# The biaxial strain in the (001) plane required for a given volume per atom of Be2GeSnAs4 (I-4)

The question considered here is at which biaxial strain in the (001) plane the volume per atom of Be2GeSnAs4 (I-4) reaches 21.12 Å³, to within 0.05 Å³. It is answered by calculations with PBEsol in the unnamed plane-wave code. Calculations can be performed only at the following settings: -1, 0, +1 and +2 %.

Starting at 0 %, one obtains 20.73 Å³. The value obtained so far is too low. Since stretching a crystal usually gives it more volume, the next run is made at +1 %, which gives 20.98 Å³. Drawing a straight line through the two most recent results, one expects the target at roughly +1.6 %. At +2 %, the nearest setting to this, the value is 21.22 Å³. No available setting meets the tolerance. The results for +1 % and +2 %, which are neighbours, enclose the target of 21.12 Å³, and linear interpolation between them places it at about +1.6 %. The nearest result is that of +2 %, namely 21.22 Å³.